## Screening crystals of two elements for a chosen value of minimum direct gap

The question is which of 13 crystals of two elements reaches a minimum direct gap of 1.76 eV within 0.20 eV. Each candidate gets its own HSE06+SOC calculation in the unnamed plane-wave code. The crystal structures were relaxed beforehand with PBE, not with the method used here. For each candidate the table gives the known mean atomic mass.

| candidate | structure | mean atomic mass (u) |
|---|---|---|
| ZnF2 | fluorite | 34.46 |
| GeTe | R3m | 100.11 |
| ZnS | zinc blende | 48.72 |
| GeS | R3m | 52.34 |
| HgF2 | fluorite | 79.53 |
| SrF2 | fluorite | 41.87 |
| CdF2 | fluorite | 50.14 |
| SiGe | zinc blende | 50.36 |
| TiGe | zinc blende | 60.25 |
| YbS | rock salt | 102.56 |
| AlSb | zinc blende | 74.37 |
| AlAs | zinc blende | 50.95 |
| GeSe | R3m | 75.80 |

I rely on a trend seen in earlier results for crystals of two elements: those with a higher mean atomic mass mostly have a smaller minimum direct gap.

The first candidate is ZnF2, and its minimum direct gap comes out as 6.53 eV. To bring the value down I go to a higher mean atomic mass: GeSe at 75.80 u gives 0.71 eV. Drawing a straight line through the two most recent results, the target corresponds to a mean atomic mass of roughly 68.34 u. Of the candidates left, AlSb (74.37 u) is nearest, and its result is 1.82 eV. The result is close enough to 1.76 eV, which makes this the crystal I was after.